Candidates are drawn from 10 crystals that contain gallium, and for each in turn the formation energy is calculated with PBEsol in the unnamed plane-wave code. The aim is a value of −1.7222 eV/atom, within 0.1000 eV/atom. Earlier calculations give the mean nearest-neighbour distance of every candidate, as set out in the following table.

| candidate | mean nearest-neighbour distance (Å) |
|---|---|
| GaInO3 (R3c) | 1.9784 |
| HfGaN2F (P-6m2) | 1.9673 |
| Al3GaO6 (Cm) | 1.8005 |
| GdAl2GaO6 (Cm) | 1.8598 |
| Cs2LiGaHF5 (Cm) | 2.0980 |
| Ga3SbN4 (Cm) | 1.9597 |
| GaIn (CsCl type) | 3.0561 |
| AlGa2BN4 (Cm) | 1.7420 |
| GaAs (NiAs type) | 2.6623 |
| Na2AlGaS4 (I-4) | 2.3871 |

In earlier results for crystals that contain gallium, those with a larger mean nearest-neighbour distance have mostly shown a higher formation energy. The search makes use of this. The search begins with GaIn, which gives 0.0520 eV/atom. The result exceeds the target. The next candidate is therefore Na2AlGaS4, whose mean nearest-neighbour distance is smaller at 2.3871 Å, and it yields −1.0979 eV/atom. Linear estimation from the last two results points to a mean nearest-neighbour distance near 2.0239 Å. GaInO3, whose mean nearest-neighbour distance is 1.9784 Å, is the closest left, and it gives −1.7544 eV/atom. That result is within the tolerance, and this crystal is therefore the one sought.